Among 13 crystals of space group Cm, which one has a density of 3.8 g/cm³, within 0.3 g/cm³? I find out with PBEsol calculations in VASP, one crystal at a time.

For each candidate I already have the mean atomic mass, shown in the table below.

| candidate | mean atomic mass (u) |
|---|---|
| AlGa3As2N2 | 51.8 |
| Li4AsP3Se8 | 51.7 |
| LaLu3Y2O9 | 65.7 |
| Y3Sc3AlN7 | 37.6 |
| NbW2C3 | 82.8 |
| CaCu2SiSeS3 | 46.3 |
| Si5Ge2C3 | 32.2 |
| Li2AsPSe4 | 54.5 |
| Zr3Hf4TiO4 | 91.6 |
| ZnCdHg4S6 | 97.7 |
| VW3Si7Ge | 72.6 |
| Mn2BiSbSe4I2 | 101.0 |
| MgZnCd2O4 | 47.3 |

In earlier results for crystals of space group Cm, the mean atomic mass and the density mostly rise together: a higher mean atomic mass usually means a higher density. I let this guide the search.

Starting with VW3Si7Ge, I find 9.0 g/cm³.

Since the value is too high, I move to Si5Ge2C3, whose mean atomic mass is lower at 32.2 u. The result is 3.9 g/cm³.

With this result I have found the crystal I was looking for.